## The biaxial strain in the (0001) plane required for a target strain normal to the plane in YAlN2 (P3m1)

We sought the biaxial strain in the (0001) plane at which the strain normal to the plane of YAlN2 (P3m1) reaches -2.365 % within 0.200 %, using PET-OMat-S calculations in UPET. Calculations are available only at the following settings: -2, -1, +1 and +2 %.

The first setting, -2 %, gives a value of 1.768 %. It is known that a crystal that is stretched in a plane usually gets thinner across it. As the value so far was too high, the search moved to -1 %, where the result was 0.956 %.

A straight line through the last two runs reaches the target at about +3.1 %. The nearest available setting, +2 %, gives -2.250 %. This agrees with the target of -2.365 % within the tolerance, and the search ends after three runs.

The calculations described above are listed in the following table in the order in which they were performed.

| strain (%) | normal strain (%) |
|---|---|
| -2 | 1.768 |
| -1 | 0.956 |
| 2 | -2.250 |